Finding the pressure that gives Nb2AlC (P6_3/mmc) a chosen maximum zone-centre phonon frequency without LO shift

The question is this. At what pressure does the maximum zone-centre phonon frequency without LO shift of Nb2AlC (P6_3/mmc) reach 638 cm⁻¹, within 2 cm⁻¹? We answer it with PET-MAD-S 1.6 calculations in UPET 0.3.1. We can only run the calculations at 0, 3, 6 and 12 GPa.

To begin, we take 0 GPa. This yields 615 cm⁻¹. The first setting was the outermost one available. Its value was too low. So the remaining choices all lie on one side. We try 6 GPa next and obtain 638 cm⁻¹. That is close enough to 638 cm⁻¹. The search stops after two runs.